Question: what share of Cl replaced by Br gives SbAsI3Cl3 (single layer) a lattice parameter b of 7.6231 Å, within 0.0080 Å? The runs below use SevenNet-l3i5 as implemented in SevenNet 0.13.0. I can run calculations only at the following settings: 0, 33.3, 50, 83.3 and 100 %.

The first run, at 0 %, gives 7.7085 Å.

My first run used the setting at one end of the range, and its result came out too high. That leaves only settings on one side, so I ran 33.3 % next, which gives 7.6981 Å.

The value moved the right way but stopped short, so I try 50 %, further along. It gives 7.6218 Å.

It matches the target of 7.6231 Å within the tolerance. Search complete.